For Sn (I4_1/amd), the pressure is to be found at which the lattice parameter a equals 5.73 Å within 0.01 Å. To this end, a series of calculations is performed in VASP 6.6.1 with PBEsol. Runs were possible at 0, 1, 2 and 3 GPa only, and the discussion below is confined to these settings.

Beginning at 0 GPa, the first run returns 5.82 Å.
At 2 GPa, the calculation gives 5.76 Å. This setting was selected because the preceding value was too high and because pressure usually shortens the lattice parameters.
From the last two runs, a linear estimate gives about 3.0 GPa. Of the available settings, 3 GPa lies closest, and it yields 5.73 Å.
This lies within the tolerance, and the search therefore ends after three runs.